**Picking a crystal from crystals that contain nickel to match a set density**

Question: which of these 10 crystals that contain nickel reaches a density of 15.329 g/cm³, within 0.200 g/cm³? I answer it by calculating candidates one by one with SevenNet-l3i5 in SevenNet. The table lists the mean atomic mass, which I already have for all candidates.

\begin{tabular}{lrr}
\hline
candidate & structure & mean atomic mass (u) \\
\hline
Zr2CoNi3Si4 & C222 & 53 \\
AlNi & Cmcm & 43 \\
Ni3IrSi3Ge & R3 & 66 \\
CoNi2Si6 & I4/mmm & 38 \\
NiP2 & C2/c & 40 \\
CoNiIrSi6 & Imm2 & 53 \\
Fe3Co4Ni & Amm2 & 58 \\
CdNi3N & Pm-3m & 60 \\
MnFe3CoNi3 & Pmm2 & 57 \\
FeNiPt2 & P-6m2 & 126 \\
\hline
\end{tabular}

In earlier results for crystals that contain nickel, the density is mostly higher when the mean atomic mass is higher. This tells me which candidate to try.

For Fe3Co4Ni, my first candidate, I obtain 8.576 g/cm³.

Too low. I move to a higher mean atomic mass and choose FeNiPt2 (126 u), which gives 15.440 g/cm³.

This crystal is the answer, and I need no further candidates.